Calculations with PBEsol, done in VASP, are used to find the biaxial strain in the (0001) plane at which the mean nearest-neighbour distance of FeRuBi2O6 (R3) comes to 2.088 Å, within a tolerance of 0.002 Å. For reference, the available settings are 0, +1, +2 and +3 %, and no others.

The first run, at 0 %, gives 2.069 Å. So far the result is too low, and stretching a crystal usually moves its atoms apart. The search therefore continues with +1 %, and the value becomes 2.078 Å. From the last two runs, a linear estimate gives roughly +2.1 %. The next run is at +2 %, the nearest available setting, with a result of 2.089 Å. The result meets the target within the tolerance, which ends the search after three runs.